The aim of this part of the work was to locate the biaxial strain in the (0001) plane for which the mean nearest-neighbour distance of Si4Ge7Sn3 (R3m) equals 2.489 Å within a tolerance of 0.001 Å. The calculations were carried out with PBE in VASP 6.6.1. Since runs are possible only at 0, +0.5, +1 and +1.5 %, the answer is restricted to these values.

We began at 0 %, where the calculation yields 2.476 Å. It is known that stretching a crystal usually moves its atoms apart. As the current result was too low, this pointed to +1 % as the next setting, and the run there gave 2.484 Å.

A straight line through the last two results reaches the target at about +1.62 %. The nearest available setting is +1.5 %, which gives 2.489 Å. This is close enough to the target of 2.489 Å to fall within the tolerance, which ended the search.